We look for a crystal among 12 crystals that contain silicon with a density of 9.44 g/cm³, to within 0.20 g/cm³. Each run covers one candidate, with PBE in the unnamed plane-wave code. The mean atomic mass is available for all candidates:

| candidate | structure | mean atomic mass (u) |
|---|---|---|
| Si3Se2O4 | C2 | 34.0 |
| ZrSiN2O | P2_1 | 32.7 |
| ZrTi2VSi4 | Pmm2 | 43.8 |
| HfSi4GeN8 | Pm | 34.0 |
| NiPtSi2 | P2_1/m | 77.5 |
| ZrWSi | P-62m | 101.0 |
| SiGe | rock salt | 50.4 |
| Nb4WSi5 | R-3m | 69.6 |
| TiRu6Si3Ge3 | P3m1 | 73.6 |
| Si3Ge | C2 | 39.2 |
| SiGe | Amm2 | 50.4 |
| Si3Sn | R3m | 50.7 |

Among crystals that contain silicon, a higher mean atomic mass has mostly gone with a higher density in earlier results, and the choice follows this.

The first candidate is SiGe (rock salt), with a density of 4.66 g/cm³. Too low. We move to a higher mean atomic mass and take ZrWSi (101.0 u), which gives 9.93 g/cm³. Too high. We move to a lower mean atomic mass and take TiRu6Si3Ge3 (73.6 u), which gives 8.16 g/cm³. The result is below the target, so the next candidate has a higher mean atomic mass. NiPtSi2, at 77.5 u, gives 9.30 g/cm³. That matches the target of 9.44 g/cm³, so this crystal is the one sought. The search ends after four runs.